Screening crystals of space group C2/m that contain oxygen for a given band gap

We look for a band gap of 2.71 eV, within 0.10 eV, among 11 crystals of space group C2/m that contain oxygen. Each candidate is calculated in turn with revPBE in SIESTA 5.4.2.

The table below gives the known mean atomic mass of each candidate.

```
candidate   mean atomic mass (u)
Mg2ZnCd3O6                    46
Mn4ZnO8                       32
Mn4CdO8                       35
MgSiO3                        20
ZnFeO2                        38
TiO2                          27
In2Ge2O7                      44
Al2Ga2SnO8                    34
Mg5ZnO6                       24
Ti3NbO8                       30
Nb2O5                         38
```

To choose among the candidates, we use what earlier results show for crystals of space group C2/m that contain oxygen: a higher mean atomic mass mostly comes with a smaller band gap.

We start with Mn4CdO8. Its band gap comes out as 0.00 eV. Since the value lies below the target, we take MgSiO3, whose mean atomic mass is lower at 20 u. Its result is 4.05 eV. The linear estimate from the last two results is a mean atomic mass of about 25 u. The closest remaining candidate is Mg5ZnO6 (24 u). It gives 3.28 eV. A linear estimate through the last two points gives a mean atomic mass of about 27 u. The remaining crystal closest to that is TiO2, at 27 u. It comes out at 2.69 eV. So this crystal meets the target 2.71 eV, and no further candidates need to be checked.